The task is to find which of 13 crystals that contain tungsten has a formation energy of −0.468 eV/atom, within 0.020 eV/atom. We calculate the formation energy one candidate at a time with optB88-vdW in VASP 6.6.1. We already know the mean nearest-neighbour distance of each candidate from earlier calculations, listed here.

| candidate | structure | mean nearest-neighbour distance (Å) |
|---|---|---|
| AlW | P4/mmm | 2.711 |
| TaWN2 | P4/mmm | 2.195 |
| TaNbW2 | Heusler | 2.804 |
| TiWC | P3m1 | 2.124 |
| NiW | Pmma | 2.614 |
| CoW4P | P4/mcc | 2.506 |
| IrW | Pmma | 2.742 |
| WMoN2 | P6_3/mmc | 2.179 |
| WN | P6_3/mmc | 2.183 |
| VW2Si3Ge3 | I4mm | 2.618 |
| ReW7 | C2/m | 2.737 |
| WSiGe | I4mm | 2.649 |
| AlWSe4 | Cmmm | 2.503 |

Earlier results for crystals that contain tungsten show that a larger mean nearest-neighbour distance mostly goes with a higher formation energy. This guides the choice of the next candidate.

1. Starting with ReW7, we obtain 0.020 eV/atom.
2. That is too high, so the next candidate has a smaller mean nearest-neighbour distance: WMoN2, at 2.179 Å. It gives −0.458 eV/atom.

This crystal meets the target of −0.468 eV/atom, so the search ends after two runs.